### Looking through crystals that contain selenium for a set density

Among 8 crystals that contain selenium, we look for a density of 5.2 g/cm³, within 0.1 g/cm³. Calculations with PBE+D3(BJ) in VASP handle one candidate at a time. Before any calculation, the mean atomic mass of every candidate is at hand:

| candidate | mean atomic mass (u) |
|---|---|
| Ti5Se8S2 (P-3m1) | 62 |
| SiSn3Se8 (P-3m1) | 85 |
| YTaSe6 (Pm) | 93 |
| Sc3InSe3S3 (R3m) | 58 |
| V4Te3Se2S3 (P3m1) | 70 |
| VBiSe4 (P3m1) | 96 |
| VReSe4 (P-6m2) | 92 |
| ReW2MoSeS7 (Pm) | 79 |

Among crystals that contain selenium, a higher mean atomic mass usually goes with a higher density. The search uses this as a guide.

The first candidate is VBiSe4. Its density comes out at 6.8 g/cm³.

That is too high, so the next candidate should have a lower mean atomic mass. The choice is ReW2MoSeS7, whose mean atomic mass is 79 u. It gives 7.5 g/cm³.

The result for ReW2MoSeS7 moved away from the target, against the rule of thumb. So the mean atomic mass is not all that counts. The search goes on. To bring the value down, Ti5Se8S2 was calculated next, its mean atomic mass being 62 u and thus lower. The result was 5.2 g/cm³.

That makes this crystal the answer. It took three runs to find it.